The task is to find, among 10 crystals of space group C2/m, a crystal whose minimum direct gap is 3.1 eV to within 0.1 eV. Each candidate is calculated separately using CP2K 2026.2 with LDA. For the structures I used geometries previously relaxed with rev-vdW-DF2.

For every candidate I already have the mean atomic mass, given in this table.

```
candidate  mean atomic mass (u)
AlBN2                        16
MgGeO2                       32
V2PbO6                       45
AlB2N3                       15
MnPS3                        36
ZnGeO2                       43
B2SbN3                       31
MnBiS3                       72
CdSn3O4                      67
Pb2TeSe                     155
```

To choose the next candidate, I relied on earlier results for crystals of space group C2/m: in these, a higher mean atomic mass mostly comes with a smaller minimum direct gap.

The first candidate is Pb2TeSe, with a minimum direct gap of 0.7 eV. The value is below the target. I therefore chose V2PbO6, with its lower mean atomic mass of 45 u, and got 2.0 eV. Since the result is too low, I moved to AlBN2, whose mean atomic mass is lower at 16 u. The result is 3.1 eV. This crystal meets the target of 3.1 eV, and I stopped the search here.